Among 12 crystals that contain phosphorus, one with an effective electron mass of 0.445 mₑ, within 0.010 mₑ, is sought. Calculations use PBEsol in GPAW, one candidate per run.

For each candidate, the minimum direct gap is available from earlier calculations. The values are as follows.

```
candidate     structure  minimum direct gap (eV)
Al2AsP            F-43m                     1.30
Mg6As3P            R-3m                     0.75
Ag3PS3              R3c                     1.51
LiBiPCl          Pmn2_1                     0.65
AlGa6As5P2           Cm                     0.89
MgSnAsP      I2_12_12_1                     0.87
Al2InSbP2         I-4m2                     0.91
Ag6AsPS6             R3                     1.48
Mg2PBr              R3m                     0.34
Y2PF3              Cmmm                     0.90
Sn2Pb4P2O13        Imm2                     1.38
Al4As3P           P-43m                     1.23
```

For crystals that contain phosphorus, earlier results link a larger minimum direct gap to a larger effective electron mass in most cases. This trend guides which candidate comes next.

The search starts with Mg6As3P: effective electron mass is 0.100 mₑ. The result is below target. Next is Al2AsP, with a larger minimum direct gap of 1.30 eV, giving 0.310 mₑ. The value is too low. Ag6AsPS6, whose minimum direct gap is larger at 1.48 eV, gives 0.451 mₑ. With this result inside the tolerance, this crystal is the answer. The search ends.